The question in this part is which of 11 crystals of space group Pm that contain phosphorus has a mean nearest-neighbour distance of 2.435 Å, within 0.006 Å, where the mean nearest-neighbour distance is calculated for one candidate at a time with PET-OMat-S+D3(BJ) in UPET.

The table below lists the known mean atomic mass of all the candidates.

| candidate | mean atomic mass (u) |
|---|---|
| Al7GaP4N4 | 27.4 |
| As3PTe6 | 102.1 |
| Al4Sb2AsP | 57.2 |
| Al2In2AsP3 | 56.4 |
| Al4SbAsP2 | 45.8 |
| Al2AsP | 40.0 |
| AlInAsP | 61.9 |
| AlIn3SbAsP2 | 78.8 |
| Al2GaInAsP3 | 50.8 |
| Al2GaInP4 | 45.3 |
| AlIn3As2P2 | 72.9 |

Since earlier results for crystals of space group Pm that contain phosphorus show that a higher mean atomic mass generally comes with a larger mean nearest-neighbour distance, this was used as a guide in the search.

The first candidate is Al2AsP, whose mean nearest-neighbour distance comes out as 2.389 Å. Since the result is too low, I chose a crystal with a higher mean atomic mass next, namely Al2GaInP4 (45.3 u), and it gives 2.375 Å. The value for Al2GaInP4 moved away from the target instead of toward it, so the mean atomic mass is not the whole story, and further candidates were tried. Because the last result is too low, Al2GaInAsP3 was taken next, as its mean atomic mass of 50.8 u is higher, and the calculation gives 2.392 Å. A straight line through the last two results puts the target at a mean atomic mass of about 64.7 u. Of the remaining candidates, AlInAsP comes closest with 61.9 u, and it gives 2.436 Å. As this falls within the allowed deviation from 2.435 Å, this crystal is the one that was sought, and the search stopped here.